Which of the crystals that contain aluminium has the wanted volume per atom

Find which of 10 crystals that contain aluminium has a volume per atom within 0.4 Å³ of 19.5 Å³. Each candidate is calculated in turn, using MACE-MPA-0 in MACE. The table gives the known mean atomic mass of each candidate.

```
candidate,mean atomic mass (u)
Al5InSbN5 (P3m1),36.79
AlAgSeS (I2_12_12_1),61.47
AlGaO3 (R32),28.94
Al4Ni3Pt (Pm),59.89
Al5GaN6 (P3m1),24.06
Zr2AlN3 (I4/mmm),41.91
Al7CoW4 (Imm2),81.93
Ti2Al3Co (Pmm2),39.27
Al5In2 (R-3m),52.08
AlGaCO (R3m),31.18
```

Among crystals that contain aluminium, a higher mean atomic mass has mostly gone with a larger volume per atom in earlier results, and we use this to choose.

The first candidate is AlGaO3. Its volume per atom comes out at 9.3 Å³.

The result is too low, so a crystal with a higher mean atomic mass comes next: AlAgSeS, with a mean atomic mass of 61.47 u. It gives 23.5 Å³.

A straight line through the last two results puts the target at a mean atomic mass of about 52.31 u. Of those left, Al5In2 is nearest (52.08 u) and gives 19.6 Å³.

We have found the crystal matching 19.5 Å³, after three runs.